Among 16 crystals of space group Cm, we seek one with a formation energy of −2.4598 eV/atom (within 0.1000 eV/atom). Candidates are calculated singly, with LDA in VASP, until one meets this. Previous calculations provide the volume per atom of each candidate, and the table below gathers them together.

```
candidate	volume per atom (Å³)
Ba2Sn2Te3Se3	32.835
AlGaInAs3	23.867
SiGePb	26.718
Sc2Cd3SiO8	12.257
PbGeO3	14.300
MgZn2O3	11.456
Al3In2CuO8	10.751
TiNb2VO8	12.315
Mg2ZnSeS2	21.852
Al5GaSb3P3	24.158
Mn2MoSnO7	13.353
Al2InN3	11.715
Si7Ge8C	19.433
Al2B3P3N2	11.641
Al2Ga3InN6	11.418
Zn2Al3GaO8	9.803
```

Since earlier results for crystals of space group Cm show the formation energy mostly to be higher when the volume per atom is larger, the candidates are chosen with this in mind.

Starting with Zn2Al3GaO8, we obtain a formation energy of −2.6578 eV/atom. The result is below the target. We therefore move to a larger volume per atom and take Al2Ga3InN6 (11.418 Å³), which gives −0.9827 eV/atom. From the last two results, a straight line suggests a volume per atom of about 9.994 Å³. The remaining candidate closest to this is Al3In2CuO8 (10.751 Å³), giving −2.5036 eV/atom. Since this agrees with −2.4598 eV/atom, the crystal sought has been found, after three runs.